Which of these 10 crystals that contain phosphorus has a minimum direct gap of 0.26 eV, within 0.04 eV? We find out by calculating one candidate after another with PBE in the unnamed plane-wave code. For every candidate, the mean nearest-neighbour distance is available from earlier calculations. They are listed below.

| candidate | structure | mean nearest-neighbour distance (Å) |
|---|---|---|
| Li4CdP2 | R-3m | 2.4943 |
| AlGa5P6 | R3 | 2.3808 |
| Na4Zn4AsP3 | P-43m | 2.6742 |
| InP | wurtzite | 2.5780 |
| Al3Ga3As4P2 | Cm | 2.4185 |
| Ga5AsP4 | R3m | 2.3914 |
| OsSbP | Pmn2_1 | 2.4462 |
| Al5AsP4 | R3m | 2.3917 |
| ZnSnP2 | P-4m2 | 2.4339 |
| Ge3Sn3P8 | R3 | 2.4209 |

The choice is guided by earlier results for crystals that contain phosphorus, in which a larger mean nearest-neighbour distance mostly meant a smaller minimum direct gap.

First candidate: InP. Its minimum direct gap comes out at 0.50 eV. Too high, so we go to a larger mean nearest-neighbour distance: Na4Zn4AsP3 (2.6742 Å), which gives 0.29 eV. This is the crystal that was sought, with a value matching 0.26 eV.